### Search for a target minimum direct gap among crystals of space group I-4m2

Which of 12 crystals of space group I-4m2 has a minimum direct gap of 1.99 eV, within 0.06 eV? To answer this, the minimum direct gap is calculated for one candidate at a time with r2SCAN in GPAW. The following table lists the mean nearest-neighbour distance of each candidate, known from earlier calculations.

```
candidate    mean nearest-neighbour distance (Å)
Zn3Te2Se                                   2.558
SiGe5                                      2.435
AlGa2P3                                    2.371
Ti3NiPt2Ge3                                2.510
AlIn2SbAs2                                 2.604
Lu2H2C                                     2.122
LaNbSi2O8                                  1.747
MgZn2O3                                    1.969
Al2BAsP2                                   2.239
AlIn2P3                                    2.468
Al2GaSb2As                                 2.574
AlGa2As3                                   2.458
```

Earlier results for crystals of space group I-4m2 show that those with a larger mean nearest-neighbour distance mostly have a smaller minimum direct gap, and this guides the choice. First in line is Al2BAsP2. Its calculated minimum direct gap is 1.13 eV. A smaller mean nearest-neighbour distance is needed after this low result, and MgZn2O3, at 1.969 Å, is calculated next, giving 1.97 eV. In total two runs were needed to find the crystal that was looked for.